### Screening phosphorus-doped crystals for a target gap between filled and empty levels

Which of 12 phosphorus-doped crystals reaches a gap between filled and empty levels of 1.361 eV, within 0.060 eV? We compute candidates one by one using HISS in the unnamed code.

The table lists the distance to the site's neighbours of every candidate, taken from earlier calculations.

```
candidate  crystal structure                     defect  mean distance to neighbours (Å)
Y2O3                    Ia-3  P-doped, cell of 40 atoms                           2.5694
ZnTe                wurtzite  P-doped, cell of 36 atoms                           2.8096
ZnGeO3                  Pnma  P-doped, cell of 40 atoms                           2.2728
TaGaO4                  P2/c  P-doped, cell of 24 atoms                           2.1248
GaAgO2                Pna2_1  P-doped, cell of 32 atoms                           2.2781
CaTiGeO5                C2/c  P-doped, cell of 32 atoms                           2.1544
Ba2LaTaO6                R-3  P-doped, cell of 30 atoms                           2.5716
KBi2SbO6                  R3  P-doped, cell of 40 atoms                           1.7370
Sr3V2O8                 R-3m  P-doped, cell of 52 atoms                           2.2163
MgWO4                   P2/c  P-doped, cell of 24 atoms                           1.7129
MgSe                     R3m  P-doped, cell of 24 atoms                           2.5671
Mg3BN3                P4/mmm  P-doped, cell of 56 atoms                           2.3582
```

The choice follows a trend from earlier results: in phosphorus-doped crystals, the distance to the site's neighbours and gap between filled and empty levels mostly move in opposite directions, so a larger distance to the site's neighbours points to a smaller gap between filled and empty levels.

We start with P-doped GaAgO2 and get 1.494 eV.

The result lies above the target. Next is P-doped Mg3BN3, whose distance to the site's neighbours is larger (2.3582 Å), and it yields 1.314 eV.

The result meets the target of 1.361 eV, so this crystal is the answer.